Which of 9 crystals of four elements reaches a minimum direct gap of 3.0 eV within 0.1 eV? We answer this by calculating each candidate in turn with PBEsol in VASP.

Each candidate already has a calculated mean nearest-neighbour distance, shown in the table.

```
candidate          mean nearest-neighbour distance (Å)
LiGaTeS (Aem2)                                   2.412
ZrPt2SnS8 (C2/m)                                 2.420
SrCaZr2O6 (Pmm2)                                 2.125
Mg6Te3Se2S (Pm)                                  2.586
MgHfAl2O6 (I-42m)                                1.910
BaZr2SnO6 (Pmm2)                                 2.156
Ti2GeSnO8 (Immm)                                 1.928
MgBe3Se2S2 (R3m)                                 2.175
MgPb2Se2S (P3m1)                                 2.864
```

The choice follows a trend in earlier results for crystals of four elements: a larger mean nearest-neighbour distance usually comes with a smaller minimum direct gap.

ZrPt2SnS8 comes first and gives 0.8 eV. Since the value lies below the target, we choose a smaller mean nearest-neighbour distance and calculate MgHfAl2O6 (1.910 Å), which gives 3.0 eV. That matches the target of 3.0 eV, and the search stops after two runs.